We searched 14 crystals that contain gallium for a volume per atom of 26.18 Å³ within 0.70 Å³, running PET-MAD-S 1.6 in UPET 0.3.1 on one candidate at a time. Each candidate's mean atomic mass, known beforehand, is listed here.

| candidate | structure | mean atomic mass (u) |
|---|---|---|
| Y5GaN6 | P3m1 | 49.9 |
| Al3GaInSb5 | R3m | 87.4 |
| Ti3Ga4Mo3 | Amm2 | 71.0 |
| Al3GaSbAs2P | Amm2 | 56.7 |
| GaIn3Bi4 | P-43m | 156.3 |
| GaIn5N6 | Amm2 | 60.7 |
| Ga2TeSe | P4/mbm | 86.5 |
| GaIn3As2P2 | P-4m2 | 78.2 |
| Rb2GaAuH6 | Fm-3m | 44.4 |
| Al3Ga2InAs6 | Cm | 65.4 |
| Al3Ga5As8 | P3m1 | 64.3 |
| GaGe | NiAs type | 71.2 |
| YGa2 | P6/mmm | 76.1 |
| Zr3Nb3Ga2 | Pmm2 | 86.5 |

In earlier results for crystals that contain gallium, the volume per atom was mostly larger when the mean atomic mass was higher. The candidates were chosen with this in mind.

The first candidate was Al3Ga2InAs6, with a volume per atom of 23.73 Å³. Since the result was too low, we chose YGa2, with a higher mean atomic mass of 76.1 u. It gave 20.69 Å³. The result for YGa2 moved away from the target, against the rule of thumb, so the mean atomic mass was not all that counted. The search went on. Since the result was too low, we chose Al3GaInSb5, with a higher mean atomic mass of 87.4 u. It gave 30.46 Å³. Too high: the next choice was GaIn3As2P2, whose mean atomic mass was lower at 78.2 u. The result was 25.65 Å³. This was the crystal the search had been looking for, found after four runs.